Search among 9 crystals of two elements for an elastic constant C11 of 165.1 GPa (tolerance 10.0 GPa). Each candidate run separately, PBE in the unnamed code.

Candidates with their volume per atom, as calculated before:

| candidate | structure | volume per atom (Å³) |
|---|---|---|
| Tl2Te5 | I4/m | 37.72 |
| VN | WC type | 8.60 |
| Si9Ge5 | R3m | 21.52 |
| Al2S3 | R-3c | 17.55 |
| NbZn2 | cubic Laves | 15.08 |
| TaW3 | R-3m | 16.54 |
| ZrBe5 | P6/mmm | 10.39 |
| La2Sn | P6_3/mmc | 32.26 |
| WC | P6_3mc | 12.79 |

For crystals of two elements, earlier results give a trend: where the volume per atom is larger, the elastic constant C11 is mostly lower. The choice of candidates follows this.

First candidate: TaW3. Elastic constant C11: 439.3 GPa. Above target. The next candidate, La2Sn, has a larger volume per atom of 32.26 Å³ and returns 67.2 GPa. Below target, so smaller volume per atom next: Si9Ge5, volume per atom 21.52 Å³, gives 162.7 GPa. That meets the target of 165.1 GPa, so this crystal is the one looked for. Stopped after three runs.